At what strain along [0001] under uniaxial stress does the minimum direct gap of Al2GaInO6 (R3) come to 3.357 eV within 0.005 eV? I determined this with PBEsol calculations in Quantum ESPRESSO. The available runs cover -2, -1, 0, +1 and +2 % and nothing in between.

The run at 0 % comes out at 3.392 eV. That is too high, and one run does not tell me which way to go, so I try −1 % next. It gives 3.412 eV. From a straight line through the last two runs I expect the target near +1.7 %, so I go to +2 %, the closest available. The result is 3.313 eV. A linear estimate gives about +0.7 %. The nearest available setting is +1 %, and there the value is 3.358 eV. This lies close enough to the target of 3.357 eV, and I stopped after four runs.